## Locating the biaxial strain in the (001) plane at which WMoO6 (P4mm) attains a target density

At which biaxial strain in the (001) plane does WMoO6 (P4mm) attain a density of 5.44 g/cm³ (tolerance 0.01 g/cm³)? This is addressed with MACE-MPA-0 calculations performed in MACE 0.3.16. Calculations are available only at the following settings: -2, -1, 0, +1 and +2 %.

The first setting, −1 %, yields 5.40 g/cm³.

The result so far is too low. Given that stretching a crystal usually lowers its density, −2 % is chosen next and yields 5.44 g/cm³.

This lies within the tolerance, and the search ends.